We want the pressure at which ZrMoN2 (P-3m1) has a Fermi velocity of 3.48 ×10⁵ m/s, to within 0.01 ×10⁵ m/s, and we find it with PBE+SOC calculations in VASP. These calculations start from structures that had already been relaxed with another method, PBEsol. Only 0, 2.5, 5 and 7.5 GPa are available as settings for the runs.

The search opens at 0 GPa, with a result of 3.40 ×10⁵ m/s. The opening run sat at one end of the range of settings, and its value was too low. With only one direction left to explore, we move to 5 GPa, which produces 3.47 ×10⁵ m/s. This is close enough to the target of 3.48 ×10⁵ m/s, and the search stops.